This section reports on a search for the strain along [0001] under uniaxial stress at which Si3Ge3N8 (R3) attains a mean nearest-neighbour distance of 1.767 Å, with a tolerance of 0.001 Å. All runs use PBEsol in GPAW 26.7.0. The runs are restricted to -3, -1.5, 0, +1.5 and +3 %, and no other settings are available.

The initial run was made at 0 % and produced 1.771 Å. The value obtained so far is too high. Since stretching a crystal usually moves its atoms apart, the next run was made at −3 %, which gives 1.764 Å.

On a straight-line estimate through the last two results, the target lies at about −1.7 %. The next run was therefore made at −1.5 %, the nearest possible setting, and gave 1.768 Å. This value agrees with the target of 1.767 Å within the tolerance, and the search ends here.